## Identifying crystals of space group Cc with a target maximum zone-centre phonon frequency without LO shift

Which of 11 crystals of space group Cc has a maximum zone-centre phonon frequency without LO shift of 873.1 cm⁻¹, within 20.0 cm⁻¹? To answer this, the maximum zone-centre phonon frequency without LO shift is calculated candidate by candidate at the SevenNet-0 level using SevenNet. The mean atomic mass, already known for every candidate, is listed below.

| candidate | mean atomic mass (u) |
|---|---|
| Hf3Ge3N8 | 61.8 |
| GaIn2P3 | 65.4 |
| SiGeSnO6 | 35.0 |
| TiGeN2O | 32.9 |
| TiSiN2O | 24.0 |
| Zr2SiN4 | 38.1 |
| BaSrIn2O5 | 59.4 |
| Ge3Sn3N8 | 49.0 |
| LiNbSO2 | 32.8 |
| Mg2SiGeO6 | 24.5 |
| Hf2SiN4 | 63.0 |

For crystals of space group Cc, earlier data suggest that the maximum zone-centre phonon frequency without LO shift is mostly lower where the mean atomic mass is higher, which is used to direct the search. The search starts with TiGeN2O, yielding 832.1 cm⁻¹. With the value too low, a lower mean atomic mass is sought, and LiNbSO2 (32.8 u) is selected. It returns 862.7 cm⁻¹. The target is reproduced within the tolerance, and this crystal is accordingly selected.